Search for the pressure at which AlMo3 (Pm-3n) reaches a target volume per atom

It is to be determined at which pressure the volume per atom of AlMo3 (Pm-3n) reaches 14.947 Å³, within 0.030 Å³. This is answered by calculations with r2SCAN in the unnamed code. Runs are possible at the following settings only: 0, 3, 6 and 12 GPa.

At 0 GPa, a value of 15.127 Å³ is obtained in the first run. Because pressure lowers the volume per atom and the current value is too high, 6 GPa is chosen for the next run. It yields 14.764 Å³. A linear estimate places the target at about 3.0 GPa. Since 3 GPa is the nearest setting available, the next run is made there, with a result of 14.940 Å³. The target is thereby met within the tolerance, so no further runs are made.